Question: for which biaxial strain in the (110) plane is the density of Ni3Si (Cu3Au type) equal to 7.94 g/cm³, within 0.02 g/cm³? I settle it with calculations at the MS-PBEl level in VASP. For the calculations, I am limited to -2, -1, 0, +1 and +2 %.

The first run, at 0 %, gives 8.17 g/cm³.

With the value too high, I use the fact that stretching a crystal usually lowers its density and pick +1 % next. This gives 8.06 g/cm³.

I draw a straight line through the last two results. It meets the target near +2.1 %, so I run at +2 %, the closest setting, and get 7.95 g/cm³.

This satisfies the tolerance, so no further run is needed.